The question addressed here is which of 13 crystals that contain oxygen reaches a transverse speed of sound of 4.14 km/s, with a tolerance of 0.09 km/s. It is answered by calculating the transverse speed of sound with PBEsol in VASP 6.6.1, candidate by candidate.

Previous calculations give the following values of the volume per atom for the candidates.

```
candidate           volume per atom (Å³)
Sr2ZrPbO6 (Fm-3m)                 14.561
AlAsO4 (I-4)                      16.541
ScNO4 (I4_1/amd)                   9.486
MgZnW2O8 (P2)                     10.963
Na2LiRh3O6 (C2/m)                 10.310
YGaO3 (R3c)                       11.233
K2NiO2 (I4/mmm)                   19.395
Sr3ZrTi2O9 (P-3m1)                12.551
BaSrZr2O6 (Fm-3m)                 14.430
ScAl2InO6 (P-3m1)                 10.635
Rb2MgC2O6 (R-3m)                  13.032
CaZnO2 (P4/mmm)                   11.744
Sr6Si2SO (C2/m)                   28.760
```

Earlier results for crystals that contain oxygen show that those with a larger volume per atom mostly have a lower transverse speed of sound. This trend guides the choice of the next candidate. Sr6Si2SO is taken as the starting candidate, and its transverse speed of sound is found to be 2.26 km/s. With the value too low, Sr2ZrPbO6 is chosen next for its smaller volume per atom of 14.561 Å³. The calculation returns 3.31 km/s. Too low. The search turns to ScNO4, whose volume per atom of 9.486 Å³ is smaller, and finds 4.19 km/s. This lies within the tolerance around the target of 4.14 km/s, so this crystal is the one sought. The search required three runs.